Which of 11 crystals of space group P6/mmm that contain boron has a maximum zone-centre phonon frequency without LO shift of 757.7 cm⁻¹, within 10.0 cm⁻¹? We answer this by calculating candidates one by one with MACE-MPA-0 in MACE 0.3.16. We begin from the volume per atom of each candidate, known from earlier calculations and shown in the table below.

```
candidate  volume per atom (Å³)
WB2                       8.754
MgB2                      9.461
HfTiB4                    9.336
ScB2                     10.025
NbB2                      9.540
LaNi3B2                  12.043
CrB2                      7.520
VB2                       7.827
TaMn2B6                   8.056
TaB2                      9.221
HfB2                      9.985
```

Since earlier results for crystals of space group P6/mmm that contain boron show that a larger volume per atom mostly goes with a lower maximum zone-centre phonon frequency without LO shift, this trend serves as a guide in the search.

1. The search opens with CrB2, whose maximum zone-centre phonon frequency without LO shift is 917.0 cm⁻¹.
2. The value lies above the target, so the next candidate should have a larger volume per atom. We choose HfTiB4 (9.336 Å³) and obtain 790.2 cm⁻¹.
3. Following a straight line through the previous two results leads to a volume per atom of about 9.801 Å³, so the next candidate is HfB2, at 9.985 Å³. It gives 720.0 cm⁻¹.
4. A straight line through the last two results puts the target at a volume per atom of about 9.636 Å³. Of the remaining candidates, NbB2 comes nearest with 9.540 Å³, and it gives 757.9 cm⁻¹.

This is the crystal we wanted, and the search ended after four runs.